Search over strain along [11-20] under uniaxial stress for a target volume per atom of GaAs (wurtzite)

The question addressed is at which strain along [11-20] under uniaxial stress the volume per atom of GaAs (wurtzite) reaches 22.466 Å³, within 0.010 Å³. This is answered by bond-order calculations in LAMMPS 22 Jul 2025. The runs are limited to -2.25, -1.5, -0.75 and 0 %, and no other settings can be calculated.

A first run was made at 0 %, giving 22.714 Å³. It is known that stretching a crystal usually gives it more volume. As the current value is too high, -0.75 % is chosen for the next run, and a value of 22.633 Å³ is obtained.

A straight line through the last two runs reaches the target at about -2.30 %. The nearest available setting, -2.25 %, was run next and gave 22.468 Å³. The value is accepted, since it falls within the tolerance of the target. The search ends after three runs.